Calculations with PET-OMAD-S, run in UPET, are used to find the biaxial strain in the (010) plane that brings the mean nearest-neighbour distance of CrB4 (Immm) to 1.8358 Å, allowing 0.0030 Å either way. The calculations can only be run at a fixed set of settings, however: 0, +1, +2 and +3 %.

A first calculation at 0 % comes out at 1.7999 Å. Because stretching a crystal usually moves its atoms apart, a value that is too low points towards +2 %. Running that setting yields 1.8358 Å. Close enough to the target of 1.8358 Å, that result ends the search.